Zn2Al3GaO8 (R-3m): finding the right share of Al replaced by In for a target density

At which share of Al replaced by In does the density of Zn2Al3GaO8 (R-3m) come to 5.853 g/cm³, give or take 0.070 g/cm³? We answer this with PBE runs in VASP. The available settings are limited to 0, 33.3, 66.7 and 100 %, and the answer must be sought among these.

Run 1 at 100 % gives 6.307 g/cm³. Since the first run already used an extreme setting and its value was too high, the search can only move one way. 66.7 % is next and gives 5.893 g/cm³. This falls within the tolerance of the target, and the search ends after two runs.